A search among crystals of space group C2 that contain nitrogen for a given longitudinal speed of sound

The search covers 8 crystals of space group C2 that contain nitrogen. The goal is a longitudinal speed of sound of 3.67 km/s, within 0.06 km/s. Each candidate is calculated in turn with PBEsol in VASP 6.6.1.

The table below gives the volume per atom of each candidate, taken from earlier calculations.

\begin{tabular}{lr}
\hline
candidate & volume per atom (Å³) \\
\hline
Ta3NbN4 & 10.654 \\
ZrSi3Ge2N8 & 10.961 \\
HfSi3Ge2N8 & 10.877 \\
YAl2Ga2InN6 & 12.617 \\
TaNb3N4 & 10.646 \\
Si3Ge3N8 & 10.422 \\
Si3Ge2SnN8 & 11.004 \\
BaSrC4S4N4 & 19.820 \\
\hline
\end{tabular}

The candidates are crystals of space group C2 that contain nitrogen. In earlier results for such crystals, a larger volume per atom mostly went with a lower longitudinal speed of sound. This rule guides the search.

The first calculation, for Si3Ge3N8, gives 9.11 km/s.

The result lies above the target. Next is BaSrC4S4N4, with a larger volume per atom of 19.820 Å³. It gives 3.64 km/s.

This is the crystal sought. The search took two runs.